We determine, with r2SCAN+rVV10 in VASP, the pressure at which Ge2SnPbTe5 (P3m1) attains a density of 7.136 g/cm³ to within 0.020 g/cm³. Calculations are available only at 0, 0.5, 1 and 2 GPa.

Starting at 0 GPa gives 6.756 g/cm³.

With the value too low, the next step follows from physics: pressure raises the density. Hence 0.5 GPa, giving 6.865 g/cm³.

The linear estimate is about 1.74 GPa. Its nearest available setting, 2 GPa, returns 7.127 g/cm³.

With this result within tolerance, the search for 7.136 g/cm³ ends.